### A target transverse speed of sound among crystals that contain palladium

Among 15 crystals that contain palladium, I looked for one with a transverse speed of sound of 2.00 km/s, within 0.05 km/s. I calculated the transverse speed of sound with SevenNet-0 in SevenNet, one candidate at a time. For reference, this table shows the volume per atom of each candidate from earlier calculations.

\begin{tabular}{lr}
\hline
candidate & volume per atom (Å³) \\
\hline
PdPtTeSe (Pmm2) & 24.445 \\
Pd3Pt (Cu3Au type) & 15.492 \\
MnCoNiPd (Pmm2) & 12.609 \\
La2PdPtBi2 (R3m) & 28.276 \\
Hf3Pd2Si3 (Cmcm) & 16.764 \\
SrCaPd8Sn4 (I422) & 20.453 \\
Mn2Fe3Ni4Pd (P4mm) & 11.998 \\
YbPd4Pt (Cmmm) & 18.222 \\
FeCo2Pd (P4mm) & 12.340 \\
FeCoPd2 (Pmmm) & 13.600 \\
MgPdTe4 (P2\_1/c) & 27.055 \\
Fe2CoNi4Pd (Pmmm) & 11.707 \\
Ni3PdSi8 (Cmmm) & 14.066 \\
Sr3CaIn2Pd4 (P1) & 25.695 \\
TiPd (P4/mmm) & 15.767 \\
\hline
\end{tabular}

I chose candidates using a trend from earlier results for crystals that contain palladium. Within this group, a larger volume per atom is mostly accompanied by a lower transverse speed of sound.

For the first candidate, Pd3Pt, I obtained 1.83 km/s. Too low. I picked MnCoNiPd next, with a smaller volume per atom of 12.609 Å³, and obtained 2.15 km/s. A linear estimate from the last two results points to a volume per atom of about 13.960 Å³. Among those left, Ni3PdSi8 with 14.066 Å³ comes closest, and its result was 1.62 km/s. The last two results place the target at a volume per atom of about 13.021 Å³ on a straight line. Nearest among the remaining crystals is FeCoPd2 (13.600 Å³), which gave 1.98 km/s. Since this result is within the tolerance, I stopped here. This is the crystal the search was for.